We seek the share of Te replaced by S at which MgTe (wurtzite) attains a density of 3.81 g/cm³, within 0.08 g/cm³, using SCAN+rVV10 calculations in VASP 6.6.1. Calculations are, however, available only at 0, 25, 50, 75 and 100 %, so the answer must be drawn from these settings alone.

The first run, at 25 %, gives 3.52 g/cm³. To learn how the value responds, a second calculation is carried out at 75 %, the first having come out too low. It yields 2.69 g/cm³.

A linear estimate from the last two points places the target near 8 %, so the next run is at 0 %, the closest setting available. It gives 3.78 g/cm³. As this is within the tolerance of the target, the search is complete, having required three runs in all.